## Finding the pressure that gives HfCdB2O6 (R-3) the minimum direct gap I want

The aim is to locate the pressure for which the minimum direct gap of HfCdB2O6 (R-3) comes to 4.675 eV within 0.020 eV, using PBEsol in GPAW. The choice is restricted to 0, 1.5, 3, 4.5 and 6 GPa, since those are the only settings at which runs can be made.

At 0 GPa, the first result is 4.457 eV. The first run used the setting at the very end of the range, and its result was too low, so the search continued with the settings on the only side left, beginning with 1.5 GPa. It gave 4.548 eV. From a straight line through the last two runs, the target should be met at around 3.6 GPa. The closest setting is 3 GPa, and it gives 4.633 eV. The last step went the right way but not far enough, so the next run is further on at 4.5 GPa, giving 4.713 eV. The target of 4.675 eV lies between the results for 3 GPa and 4.5 GPa, which are neighbouring settings, but neither result is within the tolerance. The closest is 4.5 GPa at 4.713 eV, and a straight line between the two results would reach the target at about 3.8 GPa.

The table below lists every run from the steps above, in the order they were carried out.

```json
[
  {"pressure (GPa)": 0, "minimum direct gap (eV)": 4.457},
  {"pressure (GPa)": 1.5, "minimum direct gap (eV)": 4.548},
  {"pressure (GPa)": 3, "minimum direct gap (eV)": 4.633},
  {"pressure (GPa)": 4.5, "minimum direct gap (eV)": 4.713}
]
```